The target was a volume per atom of 11.82 Å³, within 1.00 Å³, among 14 crystals of space group Fmmm. Each candidate was calculated separately with PBE in VASP 6.6.1. The known values of mean atomic mass for the candidates were:

\begin{tabular}{lr}
\hline
candidate & mean atomic mass (u) \\
\hline
SiC2 & 17.37 \\
Zr & 91.22 \\
Ca & 40.08 \\
Si3F2 & 24.45 \\
Na & 22.99 \\
Mg2C & 20.21 \\
Be & 9.01 \\
Pb & 207.20 \\
Ag & 107.87 \\
Ti2C & 35.91 \\
Fe2Co & 56.87 \\
Sb & 121.76 \\
MgSi3N2 & 22.76 \\
HBr & 40.46 \\
\hline
\end{tabular}

The choice of candidates followed earlier results for crystals of space group Fmmm, in which a higher mean atomic mass mostly came with a larger volume per atom. Calculation began with Ca, whose volume per atom came out at 42.89 Å³. Since the value was above the target, the search moved to a lower mean atomic mass with Be, at 9.01 u, which gave 7.88 Å³. A linear estimate through the last two results suggested a mean atomic mass near 12.51 u. The nearest remaining candidate, SiC2 at 17.37 u, yielded 12.15 Å³. This was the crystal that had been looked for, and the search ended.